Among 12 crystals that contain caesium, the one with a volume per atom of 25.180 Å³, within 0.700 Å³, was sought by calculating one candidate after another with PBEsol in Quantum ESPRESSO.

The candidates are listed below together with their mean atomic mass, known in advance.

```
candidate                  mean atomic mass (u)
CsGaSeO (Pmm2)                            74.40
Cs2CdPbF6 (R-3m)                          69.94
Cs3NaIBrCl2 (P4/mmm)                      87.43
Cs2CdPbF6 (Fm-3m)                         69.94
CsNb2SbO7 (P4/mmm)                        50.23
CsKPtF6 (F-43m)                           53.45
CsCaF3 (cubic perovskite)                 46.00
CsRbPb2Cl6 (P4/mmm)                       84.55
CsNa2CuS2 (P4mm)                          51.09
CsRb3Pb4Br12 (Pm)                        108.85
CsGeCl3 (R3m)                             62.38
Cs2AgSbF6 (Fm-3m)                         60.94
```

Earlier results for crystals that contain caesium show that those with a higher mean atomic mass mostly have a larger volume per atom, and this guided the choice of candidates.

The first calculation, for CsCaF3, gives a volume per atom of 18.110 Å³. Being too low, the result leads to Cs2AgSbF6, a candidate with a higher mean atomic mass of 60.94 u. Its calculation gives 19.516 Å³. The value is too low, which points to a crystal with a higher mean atomic mass, and CsGaSeO, whose mean atomic mass is 74.40 u, yields 24.806 Å³. The search closes with CsGaSeO, whose value of 24.806 Å³ meets the target of 25.180 Å³, after three runs.